Given 9 crystals of space group P3m1, we look for one whose elastic constant C44 equals 24.87 GPa within 3.00 GPa, calculating candidates one by one with PET-OMat-S in UPET 0.3.1. The volume per atom of each candidate is known from earlier calculations and is listed below.

| candidate | volume per atom (Å³) |
|---|---|
| FeNi2Ir3 | 12.87 |
| Mn2TeSe | 28.96 |
| Mg2Cd4Te3S3 | 30.02 |
| NiPtIr2 | 14.06 |
| Fe6Si3SnPb2 | 15.73 |
| Al4Sb3As | 28.51 |
| Si3GeSn2 | 25.92 |
| CoNi2Cu2Rh | 11.85 |
| HfTi2W3N6 | 10.34 |

In earlier results for crystals of space group P3m1, crystals with a larger volume per atom mostly have a lower elastic constant C44. This rule, which applies to crystals of space group P3m1, directs the search. Start with CoNi2Cu2Rh. The result is 66.77 GPa. The result exceeds the target. We therefore choose Fe6Si3SnPb2, whose volume per atom is larger (15.73 Å³), and obtain 49.57 GPa. The value exceeds the target, so the choice moves to a larger volume per atom. Al4Sb3As (28.51 Å³) gives 24.86 GPa. The condition is satisfied, and the search is complete after three runs.